## Mean nearest-neighbour distance of SmSbTe (P4/nmm) as a function of shear strain between [110] and [001]

The question is this. At what shear strain between [110] and [001] does the mean nearest-neighbour distance of SmSbTe (P4/nmm) reach 3.153 Å, within 0.001 Å? We answer it with PET-OMat-S calculations in UPET. Bear in mind that the runs are limited to 0, +0.75, +1.5 and +2.25 %.

Run one, at 0 %, returns 3.158 Å. The first setting was the outermost one available. Its value was too high. So the remaining choices all lie on one side. We try +1.5 % next and obtain 3.147 Å.

Fit a straight line to the last two points. It meets the target at about +0.68 %. So the next run is at +0.75 %, the nearest setting, and gives 3.152 Å. The target is met, so the search finishes.

The runs above are summarised in the table that follows, in the order in which they were made.

```
strain (%)  mean nearest-neighbour distance (Å)
0                                         3.158
1.5                                       3.147
0.75                                      3.152
```